At what biaxial strain in the (0001) plane does the volume per atom of AuPd (R-3m) come to 15.84 Å³, within 0.01 Å³? Calculations with PBEsol in GPAW 26.7.0 answer this. The available settings are limited to -0.5, 0, +0.5 and +1 %.

We start at 0 % and get 15.92 Å³. Our current value is too high, and stretching a crystal usually gives it more volume. The search therefore moves to -0.5 %, which gives 15.84 Å³. This lies within the tolerance around the target of 15.84 Å³, and the search stops after two runs.